A target density among crystals that contain nickel

Among 12 crystals that contain nickel, one with a density of 7.0 g/cm³, within 0.2 g/cm³, is sought. Candidates are calculated one at a time with PW91 in SIESTA. The known mean atomic masses of the candidates are listed below.

```
candidate    structure  mean atomic mass (u)
Li2InNi          F-43m                  46.8
Co2Ni2Si3Ge         Pm                  49.0
NiCu9Pt2        P4/mmm                  85.1
NiW             P4/mmm                 121.3
Al2CoNi         Pmn2_1                  42.9
NiPd              R-3m                  82.6
NbNi6Mo           Pmm2                  67.6
LaNi5           P6/mmm                  72.1
In4Ni3Pt            R3                 103.8
Fe2Ni        CdI2 type                  56.8
NiSi             P2_13                  43.4
Ni2SiGe         Pmn2_1                  54.5
```

The choice rests on earlier results for crystals that contain nickel, in which a higher mean atomic mass mostly comes with a higher density.

The first calculation, for In4Ni3Pt, gives 10.3 g/cm³. That lies above the target. Choosing a lower mean atomic mass leads to NbNi6Mo, at 67.6 u, which gives 9.3 g/cm³. Since the value is too high, Li2InNi follows, with its lower mean atomic mass of 46.8 u. The result is 5.2 g/cm³. A straight line through the last two results puts the target at a mean atomic mass of about 55.9 u. Of those left, Fe2Ni comes nearest (56.8 u), and it gives 8.2 g/cm³. By a straight line through the last two results, the target lies at a mean atomic mass of roughly 52.8 u. Next is Ni2SiGe (54.5 u), with a result of 6.9 g/cm³. Its result matches the target of 7.0 g/cm³ within the tolerance, and the search stops after five runs.